This search covers 10 crystals that contain aluminium. We seek a minimum direct gap of 4.90 eV within 0.08 eV. Each candidate is calculated in turn with PBE0 in VASP 6.6.1. The structures come from an earlier relaxation with PBEsol.

For each candidate, the known mean atomic mass is given below.

```json
[
  {"candidate": "Al3In2SbAs4 (R3m)", "mean atomic mass (u)": 73.20},
  {"candidate": "Al3GaAs2P2 (R3m)", "mean atomic mass (u)": 45.31},
  {"candidate": "AlSb (zinc blende)", "mean atomic mass (u)": 74.37},
  {"candidate": "ScAl2N3 (P3m1)", "mean atomic mass (u)": 23.49},
  {"candidate": "AlP (zinc blende)", "mean atomic mass (u)": 28.98},
  {"candidate": "AlAs (zinc blende)", "mean atomic mass (u)": 50.95},
  {"candidate": "Al6As5P (P3m1)", "mean atomic mass (u)": 47.29},
  {"candidate": "ScAlIn2N4 (Cmmm)", "mean atomic mass (u)": 44.70},
  {"candidate": "AlPSe4 (I-4)", "mean atomic mass (u)": 62.31},
  {"candidate": "ScAl4GaN6 (Cm)", "mean atomic mass (u)": 25.55}
]
```

For crystals that contain aluminium, mean atomic mass and minimum direct gap mostly move in opposite directions in earlier results. A higher mean atomic mass therefore suggests a smaller minimum direct gap.

The search begins with AlPSe4, which gives 3.24 eV. Below the target, the search moves to a lower mean atomic mass and takes AlP (28.98 u). This gives 4.91 eV. This crystal matches the target of 4.90 eV. No further candidates are needed.